The formation energy of In2Cd3SiO8 (Cm) should come to −1.533 eV/atom, give or take 0.040 eV/atom. We vary the share of Cd replaced by Mg and compute the formation energy with SevenNet-0 in SevenNet. The available settings are 0, 33.3, 66.7 and 100 %. No other settings can be run.

We start at 66.7 %. The result is −2.042 eV/atom. The value is too low, but the direction is not yet known. A second run at 33.3 % gives −1.794 eV/atom. Still short of the target. We go on to 0 %, which gives −1.549 eV/atom. The value is close enough. The search ends after three runs.

Here are all the runs, in the order they were carried out.

```
share replaced (%)	formation energy (eV/atom)
66.7	-2.042
33.3	-1.794
0	-1.549
```